At which biaxial strain in the (010) plane does the band gap of AlGa5As3P3 (Pm) reach 1.36 eV, within 0.06 eV? I answer this with GLLB-SC calculations in GPAW. The geometries come from an earlier relaxation with PBE. Available settings: 0, +1.2, +2.4 and +3.6 %. Calculations at other settings are not possible.

Starting at +1.2 %, I get 1.46 eV. The value is above the target. To find the direction, I run a second point at 0 %, which gives 1.73 eV. Since the last step went the wrong way, the next run is at +3.6 %. The result is 0.86 eV. The results at +1.2 % and +3.6 % bracket the target. I try +2.4 % in between and get 1.17 eV. Outcome: no suitable setting. +1.2 % and +2.4 % are neighbouring settings whose results enclose 1.36 eV, but each misses the tolerance. Best of the two is +1.2 % (1.46 eV). By linear interpolation the target would be met at about +1.6 %.

For reference, I give the full list of runs in the order in which they were carried out.

| strain (%) | band gap (eV) |
|---|---|
| 1.2 | 1.46 |
| 0 | 1.73 |
| 3.6 | 0.86 |
| 2.4 | 1.17 |